The aim is to find the thickness of a film with (11-20) faces at which GaAlP2 (P3m1) has an ionisation energy of 5.69 eV to within 0.01 eV. Each run is an LDA calculation in SIESTA. Structure relaxation had been done beforehand with PBEsol. Only 5.8, 7.7, 9.6 and 11.5 Å can be used as settings for the runs.

The search begins at 9.6 Å, with a result of 5.61 eV. The result falls short of the target. A run at 11.5 Å shows which way to move, giving 5.56 eV. The change was in the wrong direction. A run at 7.7 Å, on the opposite side, yields 5.69 eV. With the result this close to 5.69 eV, within the tolerance, no further runs are needed. The search took three runs.